For ZrTiSn2Te8 (P2/m), the biaxial strain in the (100) plane is to be found at which the density equals 6.481 g/cm³ within 0.010 g/cm³. To this end, a series of calculations is performed in VASP with PBE+D3(BJ). Runs were possible at -0.8, 0, +0.8 and +1.6 % only, and the discussion below is confined to these settings.

A first run is made at 0 %, yielding 6.544 g/cm³. At +1.6 %, the calculation gives 6.410 g/cm³. This setting was selected because the preceding value was too high and because stretching a crystal usually lowers its density. The straight line defined by the last two results crosses the target at roughly +0.75 %. The run at +0.8 %, the nearest setting, gives 6.476 g/cm³. The result agrees with the target of 6.481 g/cm³ to within the tolerance, so no further runs are required.